Calculations with PET-MAD-S 1.6 in UPET, done one candidate at a time, are used to find which of 10 crystals that contain gallium has a transverse speed of sound of 2.0 km/s within 0.1 km/s.

The table lists the mean nearest-neighbour distance for each candidate, known from earlier calculations.

| candidate | mean nearest-neighbour distance (Å) |
|---|---|
| Ga4Sb3P (P-43m) | 2.51 |
| Al2GaIn2As5 (R3m) | 2.49 |
| AlGa3SbAs3 (Pmm2) | 2.48 |
| Al2Ga2P3N (Cm) | 2.12 |
| AlGaCu2Te4 (I-4) | 2.59 |
| Al3GaIn2P6 (P31m) | 2.39 |
| GaB2SbAs2 (P3m1) | 2.15 |
| GaInB2Sb4 (Cm) | 2.42 |
| Ga5AsN4 (Cm) | 2.00 |
| Al5Ga3As4N4 (Cm) | 1.97 |

In earlier results for crystals that contain gallium, crystals whose mean nearest-neighbour distance is larger mostly had a lower transverse speed of sound. The search follows this rule within the family.

Al3GaIn2P6 comes first. Its transverse speed of sound is 3.4 km/s. Too high a value calls for a larger mean nearest-neighbour distance. The candidate AlGaCu2Te4, with 2.59 Å, is calculated next and gives 2.0 km/s. The search ends here, since this crystal meets the target of 2.0 km/s.